Which of 8 crystals that contain potassium has an elastic constant C11 of 218 GPa, within 10 GPa? To find out, we calculate the elastic constant C11 for one candidate after another with HSE06 in the unnamed code. The table below collects the volume per atom for every candidate, taken from earlier calculations.

| candidate | structure | volume per atom (Å³) |
|---|---|---|
| Rb2KTaNb2O9 | P3m1 | 13.30 |
| Rb2KTa2NbO9 | P3m1 | 13.17 |
| KBaTa2O6 | Fm-3m | 13.14 |
| KInSe2 | R-3m | 27.39 |
| KBaV2O6 | Fm-3m | 11.28 |
| Rb2KNb3O9 | P3m1 | 13.44 |
| K2O | antifluorite | 21.80 |
| Rb2KTa3O9 | P3m1 | 13.04 |

The choice is guided by a pattern seen in earlier results for crystals that contain potassium: a larger volume per atom mostly comes with a lower elastic constant C11. Starting with Rb2KTa2NbO9, the elastic constant C11 is 238 GPa. That is too high, so a crystal with a larger volume per atom is next: Rb2KNb3O9, whose volume per atom is 13.44 Å³. It gives 201 GPa. Because the result is too low, we choose Rb2KTaNb2O9 next, whose volume per atom of 13.30 Å³ is smaller. Its value is 218 GPa. This crystal meets the tolerance, and the search closes after three runs.